At which biaxial strain in the (100) plane does the band gap of Al2Cu2SbPCl2 (C2) reach 2.52 eV, within 0.02 eV? I ran GLLB-SC calculations in GPAW 26.7.0 to find out. These runs start from structures that PBE had already relaxed. The runs are limited to the following settings: -1.6, -0.8, 0, +0.8 and +1.6 %.

Run 1 at +0.8 % comes out at 2.64 eV.

Above target. To see which way to go, the next run is at +1.6 %, with 2.74 eV.

The last two runs, joined by a straight line, hit the target at roughly −0.16 %. 0 % is the nearest setting I can use, and it gives 2.53 eV.

That is within the tolerance, so the search stops here.